### Selecting one of the crystals that contain oxygen by density

The aim was to find, among 11 crystals that contain oxygen, one whose density is 4.260 g/cm³ to within 0.100 g/cm³. I used r2SCAN in VASP 6.6.1 and calculated one candidate at a time. For all candidates, the mean atomic mass was known beforehand. It is listed here.

| candidate | structure | mean atomic mass (u) |
|---|---|---|
| LuTiSi2O7 | C2/c | 35.5 |
| Ca2CdGeO5 | Pmm2 | 38.4 |
| Sr2LaTiO6 | Fm-3m | 45.8 |
| ZrHfTi2O8 | Imm2 | 41.1 |
| SiSn3O8 | C2/m | 42.7 |
| ZrHfPb2O6 | Pmm2 | 78.0 |
| NaCuO2 | Cmcm | 29.6 |
| HfAlGaMoO8 | Cm | 41.6 |
| HfGeSn2O8 | Cmm2 | 51.4 |
| CaMgMn3O8 | Cm | 27.5 |
| Ca2Cr2O5 | P4/mmm | 29.3 |

I relied on a trend seen in earlier results for crystals that contain oxygen: where the mean atomic mass is higher, the density is mostly higher as well.

A first run for ZrHfTi2O8 gives 5.917 g/cm³. Since the result is too high, the next candidate has a lower mean atomic mass. I chose CaMgMn3O8 (27.5 u), which gives 4.223 g/cm³. This crystal is the one I was looking for.